We run SIESTA with PBEsol at several values of the strain along [001] under uniaxial stress until the volume per atom of Mg2ZnCdTe4 (Cm) lies within 0.01 Å³ of 32.00 Å³. Runs are possible only at -1.5, -1, -0.5 and 0 %, and the search therefore stays within this set.

The first run, at -1 %, gives 31.90 Å³. The current value is too low. Since stretching a crystal usually gives it more volume, the search moves to 0 %, which gives 32.00 Å³. The result meets the target of 32.00 Å³ within the tolerance, so the search stops here.